# Control of Fermi velocity in NiWMo2 (Cmm2) by strain along [100] under uniaxial stress

At which strain along [100] under uniaxial stress does the Fermi velocity of NiWMo2 (Cmm2) come to 4.550 ×10⁵ m/s, within 0.006 ×10⁵ m/s? This question is addressed by PBE calculations performed with CP2K. Runs are available exclusively at -1.6, -0.8, 0, +0.8 and +1.6 %, and no intermediate settings were examined.

The search begins at +1.6 %, where the value is 4.471 ×10⁵ m/s. With the extreme setting yielding an insufficient value in the first run, the remaining candidates all lie on a single side. The subsequent calculation at 0 % returns 4.527 ×10⁵ m/s. A linear estimate from the two latest runs gives approximately -0.66 %. Running at the nearest available setting, -0.8 %, yields 4.553 ×10⁵ m/s. The result agrees with 4.550 ×10⁵ m/s to within the tolerance, so the search ends here, after three runs in total.